The band gap of YSc2InN4 (I4/mmm) should come to 1.50 eV, within 0.01 eV. The thickness of a film with (100) faces that achieves this is sought with r2SCAN in VASP 6.6.1. The available settings are 4.6, 7, 9.3 and 11.6 Å, and nothing in between can be run.

A first calculation at 11.6 Å returns 1.35 eV. Already at an end of the range, the first run gave a value that is too low. That leaves settings on one side only. Next is 7 Å, which gives 1.39 eV. Going the same way, the search continues at 4.6 Å. Result: 1.50 eV. That is within the tolerance of the target, so the search ends.